I searched 17 crystals of space group P3m1 that contain silicon for one with a longitudinal speed of sound of 4.332 km/s, allowing 0.200 km/s either way. The longitudinal speed of sound of each candidate came from a separate PET-OMat-S calculation in UPET 0.3.1.

From earlier calculations, the mean nearest-neighbour distance of each candidate is already known:

```
candidate	mean nearest-neighbour distance (Å)
Co2Ni6Si3Ge	2.3340
Si4Ge5Sn2C	2.3440
InSiCN	1.9084
Ti2CrSiC4	1.9466
ZnSiN2	1.7938
TiCo6Si3Pb3	2.4804
HfWSi	2.5479
Ni3PdSiGe	2.4012
Si2SnC3	1.9273
TaV2SiC2	2.1650
Si5PbC6	1.9119
CoNi2W2Si4	2.3616
Si4GeSn	2.4061
SiSnC2	1.9746
Si5Ge5Sn2	2.4477
VMoSi2C4	1.9174
SiGe2	2.4345
```

For crystals of space group P3m1 that contain silicon, earlier results suggest a trend: the mean nearest-neighbour distance and the longitudinal speed of sound tend to move in opposite directions, so those with a larger mean nearest-neighbour distance mostly have a lower longitudinal speed of sound. This guides which one to pick.

1. For the first run I took VMoSi2C4, and the result is 8.244 km/s.
2. That is too high, so the next candidate should have a larger mean nearest-neighbour distance: HfWSi, with a mean nearest-neighbour distance of 2.5479 Å. It gives 4.254 km/s.

This crystal is the answer, since its result is within the tolerance of the target.